We ask at which biaxial strain in the (11-20) plane the density of Zn2SeS (P3m1) reaches 4.41 g/cm³, within 0.01 g/cm³, and answer this with PET-OMat-S calculations in UPET 0.3.1. Runs are available at 0, +1, +2 and +3 % and at no other settings.

Our first calculation was done at 0 %. It yields 4.58 g/cm³.

The value so far is too high. Since stretching a crystal usually lowers its density, the next run moved to +1 %, which gave 4.53 g/cm³.

A straight line through the last two runs reaches the target at about +3.4 %. The nearest available setting is +3 %, which gives 4.41 g/cm³.

This is close enough to 4.41 g/cm³ to satisfy the tolerance, and the search stops at this point.

The following table brings together each of these runs in the order they were made.

| strain (%) | density (g/cm³) |
|---|---|
| 0 | 4.58 |
| 1 | 4.53 |
| 3 | 4.41 |